We want the mean nearest-neighbour distance of WMoSe3S (Pmn2_1) to come to 2.487 Å, give or take 0.001 Å, and we look for the biaxial strain in the (010) plane that does this. Each run is a PET-MAD-S 1.6+D3(BJ) calculation in UPET 0.3.1. We can only run the calculation at the following settings: -1, -0.5, 0, +0.5 and +1 %.

At +1 %, the starting point, the result is 2.494 Å.

At this point the value is too high. Recall that stretching a crystal usually moves its atoms apart. Following this, we move to 0 %, which gives 2.487 Å. This matches the target of 2.487 Å within the tolerance, so the search stops after two runs.